Exercise: setting the change in volume per atom of TaO2F (P4_2/mmc) by changing the pressure

Using PBE in VASP 6.6.1, we search for the pressure at which the change in volume per atom of TaO2F (P4_2/mmc) equals -2.275 % within 0.100 %. You can only run the calculation at the following settings: 1.5, 3, 4.5 and 6 GPa.

Starting at 1.5 GPa, we obtain -0.807 %. Our first run sat at the end of the range of settings, and its value came out too high. Only settings on one side remain, so we try 3 GPa next, which gives -1.580 %. A straight line through the last two runs reaches the target at about 4.3 GPa. The nearest available setting is 4.5 GPa, which gives -2.320 %. This lies within the tolerance of the target, so no further runs are needed.

Here are all of these runs together, in the order we carried them out.

| pressure (GPa) | change in volume (%) |
|---|---|
| 1.5 | -0.807 |
| 3 | -1.580 |
| 4.5 | -2.320 |